Finding the strain along [010] under uniaxial stress that gives WMoSiN (Pmm2) the wanted Fermi velocity

We look for the strain along [010] under uniaxial stress that brings the Fermi velocity of WMoSiN (Pmm2) to 3.79 ×10⁵ m/s, to within 0.01 ×10⁵ m/s, calculating with r2SCAN in Quantum ESPRESSO. The calculations start from structures that had already been relaxed with PBE. The settings available for the runs were 0, +1, +2 and +3 %, and no others.

We start at 0 %, which gives 3.73 ×10⁵ m/s. Our first run used the outermost setting there is, and the value it gave is too low. That leaves just one side to explore, so we move on to +2 %, which yields 3.88 ×10⁵ m/s. A straight line through the last two runs reaches the target at about +0.8 %. The nearest available setting is +1 %, which gives 3.80 ×10⁵ m/s. That is close enough to the target of 3.79 ×10⁵ m/s, and the search stops after three runs.